Which share of K replaced by Na gives KHS (Pmc2_1) the wanted refractive index at 589 nm

The target was a refractive index at 589 nm of 1.66 for KHS (Pmc2_1), within 0.01, reached by varying the share of K replaced by Na. The calculations used G0W0+BSE in VASP. The geometries came from an earlier relaxation with PBEsol. Runs were possible only at 0, 25, 75 and 100 %.

At 75 %, the first run gave 1.68. Since the result was too high and the direction was not yet known, a run at 0 % was added. It returned 1.59. With the target between the values at 0 % and 75 %, the next setting was 25 %. It returned 1.63. Results for the neighbouring settings 25 % and 75 % fell on either side of 1.66, both outside the tolerance, so no setting was found. Interpolating linearly gave about 55 %. The closest run was 75 %, with 1.68.

Below is the full sequence of runs, given in the order they were performed.

| share replaced (%) | refractive index at 589 nm |
|---|---|
| 75 | 1.68 |
| 0 | 1.59 |
| 25 | 1.63 |